## Finding a crystal with a set minimum direct gap among crystals of space group Pm

The goal is a minimum direct gap of 5.5 eV, to within 0.1 eV, among 15 crystals of space group Pm. Candidates are calculated one after another with PBEsol in VASP 6.6.1. For every candidate, the volume per atom is already available from previous calculations and is listed below.

| candidate | volume per atom (Å³) |
|---|---|
| Mg2ZnCdTe4 | 32.2 |
| Hg2Pb2Te3Se | 33.0 |
| MgBe3O4 | 8.1 |
| MgZn4Cd3O8 | 13.4 |
| CdPbSe2O6 | 14.5 |
| Si3Ge | 20.6 |
| La3LuO6 | 15.2 |
| Zn2BeHgTe4 | 27.9 |
| Y2GaBN4 | 11.7 |
| AlGa5N6 | 11.2 |
| NaLiHf4Bi2O12 | 12.7 |
| HfZnAl2N4 | 11.8 |
| Zn2AlGa2InO8 | 11.0 |
| Sc2AlGaCd2O8 | 12.0 |
| ZnCdCu4Si2Se8 | 21.4 |

In earlier results for crystals of space group Pm, volumes per atom and minimum direct gaps mostly move in opposite directions: a larger volume per atom, a smaller minimum direct gap. The selection follows this trend. First run: La3LuO6, giving 3.9 eV. Below the target. Next is MgBe3O4, whose volume per atom is smaller at 8.1 Å³, with a result of 5.5 eV. MgBe3O4 reaches 5.5 eV, close enough to 5.5 eV, and the search ends after two runs.